**Locating a crystal of a given minimum direct gap among crystals that contain bromine**

The study searches 10 crystals that contain bromine for one with a minimum direct gap of 3.59 eV, within 0.10 eV. We compute the minimum direct gap for one candidate after another, using PBE in the unnamed plane-wave code. Earlier calculations give the formation energy of each candidate, as the table lists.

```
candidate,structure,formation energy (eV/atom)
Ag3HBr2,P-3m1,-0.06
Ag4Br3Cl,Pm-3m,-0.40
CsAlBrF2,Imm2,-2.39
Cs3Na2Br5,I4/mmm,-1.69
CsInBrF2,Imm2,-2.07
Rb2Li2AsBr,R3m,-0.69
K2SnBr6,P4/mnc,-1.28
Rb2BrF,P4/mbm,-2.15
Li3AgBrCl3,I4mm,-1.43
Cs2BrCl,R-3m,-1.95
```

Among crystals that contain bromine, a higher formation energy mostly goes with a smaller minimum direct gap, according to earlier results. The search uses this to pick the next candidate.

The first candidate is K2SnBr6, and its minimum direct gap comes out as 1.57 eV. The value falls short, so we move to Rb2BrF, with a lower formation energy of -2.15 eV/atom. It returns 3.59 eV. The search therefore ends with this crystal after two runs.